Runs with MACE-MPA-0+D3(BJ) in MACE were used to locate the biaxial strain in the (0001) plane at which the mean nearest-neighbour distance of WMoS4 (P-6m2) equals 2.3971 Å to within 0.0010 Å. The set of possible settings is fixed: -2.4, -1.2, 0, +1.2 and +2.4 %.

A first calculation at 0 % returns 2.4089 Å. So far the value is too high. The next setting follows from the fact that stretching a crystal usually moves its atoms apart, which points to −2.4 %. Its result is 2.3943 Å. The target lies between the results at −2.4 % and 0 %, so the next run is at −1.2 %, between the two. It gives 2.4013 Å. The search ends without a match. The results for −2.4 % and −1.2 %, which are adjacent settings, bracket 2.3971 Å, yet both miss the tolerance. Best is −2.4 % with 2.3943 Å, and interpolating linearly gives about −1.9 %.